On the share of Ge replaced by Si required for a given lattice parameter b of BaZrAl4Ge4 (P2/m)

For BaZrAl4Ge4 (P2/m), the share of Ge replaced by Si is sought at which the lattice parameter b comes to 4.1882 Å, within 0.0050 Å. Each run is a calculation with MACE-MPA-0 in MACE 0.3.16. The set of settings at which calculations were possible is limited to 0, 25, 50, 75 and 100 %.

The starting point is 25 %, for which the calculation returns 4.2368 Å. The value lies above the target. To establish the direction in which to proceed, a second run is made at 0 %, with the result 4.2651 Å. A straight line through the last two results reaches the target at about 68 %. The nearest available setting is 75 %, which gives 4.1897 Å. This value meets the target of 4.1882 Å within the tolerance, so no further runs are required.